Setting the minimum direct gap of TiCoAs (half-Heusler) through the pressure

The question is at which pressure the minimum direct gap of TiCoAs (half-Heusler) reaches 2.117 eV, within 0.005 eV. I answer it with LDA calculations in Elk 10.4.9. The geometries are those relaxed with PBEsol, a separate step with another method. The available runs cover 0, 2.5, 5 and 10 GPa, with nothing in between.

The first result, at 5 GPa, is 2.145 eV. The value lies above the target. To find the direction, I add a run at 2.5 GPa, which gives 2.118 eV. This lies within the tolerance, so I stop the search.